**Looking through crystals of space group R-3m to match a required Debye temperature**

I wanted to find out which of 11 crystals of space group R-3m had a Debye temperature of 338.2 K, within 30.0 K. The candidates were calculated one at a time with PET-OMat-S+D3(BJ) in UPET 0.3.1. The table below lists the volume per atom of each candidate, taken from earlier calculations.

```
candidate	volume per atom (Å³)
Cs4ZrHfBr12	35.81
MgPbN2	12.41
Sc2Al2InN5	10.30
Hf3Si3N8	10.72
Si3Ge3N8	9.09
Cs2BrCl	45.19
InP	25.70
Sc4C3	15.68
TaVO4	9.94
BP	11.46
MgZrN2	11.28
```

Since earlier results for crystals of space group R-3m mostly paired a larger volume per atom with a lower Debye temperature, this was used to decide which candidate to try.

1. I started with MgZrN2, which gave 730.8 K.
2. The value was too high. The next candidate therefore had a larger volume per atom: InP, with 25.70 Å³, which gave 281.7 K.
3. Since the result was below the target, I moved to a smaller volume per atom and took MgPbN2 (12.41 Å³). This gave 463.8 K.
4. This was too high, so a crystal with a larger volume per atom was chosen next: Sc4C3, whose volume per atom was 15.68 Å³. It gave 461.7 K.

After four runs, the search ended without a match. Based on the results so far and the rule that guided the search, the wanted crystal should have had a volume per atom between 15.68 Å³ and 25.70 Å³, but none of the untried candidates fell in that range. The closest result was that of InP, at 281.7 K.